### The band gap of crystals of space group Fm-3m: a search for a given value

Among 13 crystals of space group Fm-3m, a crystal with a band gap of 7.16 eV within 0.30 eV is sought. The candidates are calculated one after another with vdW-DF-C09 in SIESTA. As a starting point, the mean nearest-neighbour distance of each candidate, as determined in earlier calculations, is shown below.

| candidate | mean nearest-neighbour distance (Å) |
|---|---|
| CaPbF6 | 2.1107 |
| InCu7 | 2.6109 |
| NaPF6 | 1.7075 |
| Li3Sb | 2.8360 |
| CsKMg2F6 | 2.2270 |
| Li3Bi | 2.9089 |
| Ba2HfTiO6 | 2.1742 |
| Ba2TiPbO6 | 2.1765 |
| Ba2ZrPbO6 | 2.2704 |
| InPt7 | 2.8066 |
| Ba2TiSnO6 | 2.1637 |
| Li3As | 2.6588 |
| Cs2MnTlF6 | 2.2565 |

Among crystals of space group Fm-3m, a larger mean nearest-neighbour distance has been found in earlier results to go mostly with a smaller band gap, and the selection was guided accordingly. The first crystal examined is CaPbF6, and its band gap is 3.15 eV. To raise the result, a crystal with a smaller mean nearest-neighbour distance is selected: NaPF6 (1.7075 Å). Its calculation yields 7.08 eV. This crystal meets the target within the tolerance and is thus the one being looked for.